Our question concerns Ir2Si (P6_3/mmc): what pressure brings its lattice parameter c to 5.435 Å, give or take 0.010 Å? To find out, we run MACE-MPA-0 calculations in MACE. Keep in mind that runs are available only at 0, 5, 10 and 20 GPa, so the answer has to be one of these values.

As a starting point we take 0 GPa, and the result is 5.533 Å. Since the value is too high and pressure usually shortens the lattice parameters, there is no need to test settings on the other side. The next run, at 10 GPa, produces 5.466 Å.

The result improved but did not reach the target, so we continue to 20 GPa, where the calculation gives 5.414 Å. Since 10 GPa and 20 GPa are neighbouring settings and neither of their results comes within the tolerance of the target, there is nothing left to try, even though the target of 5.435 Å lies between them. We therefore record 20 GPa, with 5.414 Å, as the closest setting, and note that linear interpolation puts the target at about 16.0 GPa.